Elastic constant C13 among crystals of four elements

Among 11 crystals of four elements, which one has an elastic constant C13 of 81.8 GPa, within 7.0 GPa? Calculations with MACE-MPA-0 in MACE 0.3.16 check one candidate at a time.

The table below gives the volume per atom for each candidate. The values come from earlier calculations.

| candidate | structure | volume per atom (Å³) |
|---|---|---|
| Si5SnPbC5 | P3m1 | 14.29 |
| Fe2CoNi8Pd | P4/mmm | 11.53 |
| TaIr6SiGe | P-6 | 14.48 |
| Ga5AsP2N2 | I-4m2 | 17.40 |
| V3Ge2Sn2C3 | P3m1 | 16.46 |
| LiYTeSe | P3m1 | 26.41 |
| YSc2InN4 | I-4m2 | 12.71 |
| Ta4CoRuMo2 | R-3m | 15.95 |
| MnAg2SnS4 | I-42m | 23.90 |
| AlIn5As2P4 | P3m1 | 26.53 |
| Mg2Cd2AgAu | P-6m2 | 20.03 |

Among crystals of four elements, earlier results link volume per atom and elastic constant C13. A larger volume per atom mostly means a lower elastic constant C13. We pick candidates on that basis.

Ga5AsP2N2 is calculated first. Its elastic constant C13 is 61.5 GPa. The value is too low. A smaller volume per atom should help, so we try Ta4CoRuMo2 (15.95 Å³). It gives 202.6 GPa. A linear estimate from the last two results gives a volume per atom of about 17.19 Å³. The closest remaining candidate is V3Ge2Sn2C3 (16.46 Å³). Its result is 78.3 GPa. This crystal matches the target. The search ends.